Here we search for the pressure that gives SiGe2Pb (P3m1) a density of 6.005 g/cm³, with a tolerance of 0.030 g/cm³, by running PET-MAD-S 1.6 calculations in UPET. Runs are available at 0, 1.5, 3, 4.5 and 6 GPa and at no other settings.

To begin, we try 6 GPa. The result is 6.548 g/cm³. A value that is too high can be corrected with some basic physics: pressure raises the density. So we move to 4.5 GPa. This gives 6.422 g/cm³. Drawing a straight line through the last two results, we expect the target near −0.5 GPa. We run at 0 GPa, the closest setting we can use, and get 5.989 g/cm³. We are now close enough to the target of 6.005 g/cm³, and the search is complete after three runs.

To close this part, the following table gathers all the runs in the order they were carried out.

| pressure (GPa) | density (g/cm³) |
|---|---|
| 6 | 6.548 |
| 4.5 | 6.422 |
| 0 | 5.989 |